### Searching among crystals that contain hafnium for a given Young's modulus

We now seek, among 16 crystals that contain hafnium, a crystal with a Young's modulus of 219.34 GPa, allowing 10.00 GPa. The Young's modulus is obtained with PET-OMAD-S in UPET 0.3.1 for one candidate after another. The table below lists the formation energy of each candidate, as known from earlier calculations.

| candidate | structure | formation energy (eV/atom) |
|---|---|---|
| Hf4CN3 | Pm-3m | -1.7562 |
| HfNb3N4 | Pm-3m | -1.3677 |
| HfTiC2 | P4/mmm | -0.9049 |
| Hf3InN4 | Pm-3m | -1.2928 |
| Hf2TiWSi8 | C222 | -0.5489 |
| HfV4Si3 | I4/mcm | -0.4911 |
| Hf2Ti2C3N | R3m | -1.2191 |
| HfPdPb | half-Heusler | -0.4732 |
| YHf2B6 | R-3m | -0.9003 |
| ZrHfTi2N2 | Amm2 | -1.4420 |
| ZrHfTiN3 | P-3m1 | -1.9346 |
| HfSiGeC | P3m1 | -0.0942 |
| Zr2HfCN2 | I4/mmm | -1.6862 |
| Hf3Be | P6_3/mmc | 0.1099 |
| Zr3Hf3WN7 | I4mm | -1.6590 |
| HfSi7C8 | Pm | -0.1539 |

The choice is guided by what earlier results show for crystals that contain hafnium: a higher formation energy usually comes with a lower Young's modulus. The first candidate is HfSi7C8, whose Young's modulus comes out as 297.21 GPa. Since the value is too high, the next candidate is Hf3Be, with a higher formation energy of 0.1099 eV/atom. Its result is 96.86 GPa. A straight line through the last two points meets the target at a formation energy of about -0.0514 eV/atom. The nearest candidate left, HfSiGeC with -0.0942 eV/atom, gives 120.77 GPa. The search therefore finishes without finding the crystal it was meant to find. From the values obtained and the rule behind the choice of candidates, one expects that crystal to have a formation energy in the range from -0.1539 eV/atom to -0.0942 eV/atom. The candidates still untried all lie outside this range. The closest value seen so far is 297.21 GPa, obtained for HfSi7C8.